The density of states near the Fermi level of films that contain tantalum and the selection of a candidate

The question here is which of 15 films that contain tantalum has a density of states near the Fermi level of 1.513 states/eV per atom, within 0.040 states/eV per atom. The density of states near the Fermi level is calculated for one candidate at a time with PBEsol in GPAW 26.7.0. Listed in the following table is the mean nearest-neighbour distance of each candidate, as obtained in earlier calculations.

| candidate | crystal structure | film | mean nearest-neighbour distance (Å) |
|---|---|---|---|
| TaW2Mo4(0001) | – | 13 Å, Ta at the surface | 2.63 |
| TaNbC2(110) | – | 11 Å, Nb at the surface | 2.17 |
| TiTa2W3(100) | – | 10 Å, Ti at the surface | 2.69 |
| TiTaAl6(010) | C2/m | 7.6 Å | 2.68 |
| HfTaNbC3(010) | Imm2 | 4.5 Å | 2.16 |
| Ta2NbC3(001) | Immm | 18.9 Å | 2.19 |
| Ta2VW3(010) | Cmmm | 9.0 Å | 2.67 |
| Ta3Nb2V(010) | – | 14 Å, V at the surface | 2.71 |
| TaNbP2(010) | Pmm2 | 5.0 Å | 2.45 |
| Ta3Pt2Si3Ge(001) | – | 13 Å, Pt at the surface | 2.60 |
| TaSiC2(11-20) | R3m | 9.6 Å | 1.91 |
| ZrTa2C3(10-10) | P-3m1 | 11.0 Å | 2.12 |
| Ta3Co2Mo(110) | Fmm2 | 8.5 Å | 2.48 |
| TaN(10-10) | P-62m | 7.5 Å | 2.08 |
| TaWSi4(010) | Cmmm | 12.0 Å | 2.57 |

Earlier results for films that contain tantalum show that those with a larger mean nearest-neighbour distance mostly have a higher density of states near the Fermi level. This guides the choice among the candidates.

First, Ta2NbC3(001) is calculated, giving a density of states near the Fermi level of 0.374 states/eV per atom.

Next comes Ta3Nb2V(010), chosen for its larger mean nearest-neighbour distance of 2.71 Å because the last result was too low, and it yields 1.503 states/eV per atom.

The tolerance is satisfied, which identifies this crystal as the one the search was looking for.